Target: isotopically pure lattice thermal conductivity at 300 K of BaF2 (fluorite) at 10.4 W/(m K) ± 0.7 W/(m K). Variable: pressure. Method PBEsol, program VASP 6.6.1. Runs are available only at 0, 2, 4, 6 and 8 GPa.

At 0 GPa: 6.7 W/(m K).

Result of the first run is below the target. That run already sat at the limit of the range, so the search can only move one way. 2 GPa gives 10.2 W/(m K).

The result is close enough to 10.4 W/(m K). Search ends.